We run GPAW with LDA at several values of the strain along [010] under uniaxial stress until the maximum zone-centre phonon frequency without LO shift of Si2Ge3Sn (Imm2) lies within 1 cm⁻¹ of 415 cm⁻¹. We restrict the calculations to the settings -3, -2, -1 and 0 %, since the setup admits no others.

The first run, at 0 %, gives 409 cm⁻¹.
With the first setting at the edge of the range and its value too low, the search has only one direction to go. It proceeds to -1 %, which gives 413 cm⁻¹.
The last step goes the right way but not far enough, so we continue to -3 %. It gives 422 cm⁻¹.
Since the results at -3 % and -1 % bracket the target, we choose -2 %, which lies in between, and obtain 418 cm⁻¹.
No setting meets the tolerance. The results for -2 % and -1 %, which are neighbours, bracket the target of 415 cm⁻¹. We report -1 %, with 413 cm⁻¹, as the closest, and linear interpolation places the target near -1.4 %.